The question is at which biaxial strain in the (0001) plane the volume per atom of LiNbO3 (R-3c) reaches 10.99 Å³, within 0.04 Å³. Calculations with PBEsol in VASP 6.6.1 answer it. Calculations are available only at -3, -1.5, 0, +1.5 and +3 %.

The search starts at 0 %. The result is 10.58 Å³.

At this point the value is too low. The relevant fact is that stretching a crystal usually gives it more volume. This points to +1.5 % as the next setting. The run gives 10.78 Å³.

A straight line through the last two runs reaches the target at about +3.1 %. The nearest available setting is +3 %. It gives 10.99 Å³.

This value is close enough to 10.99 Å³. The search ends after three runs.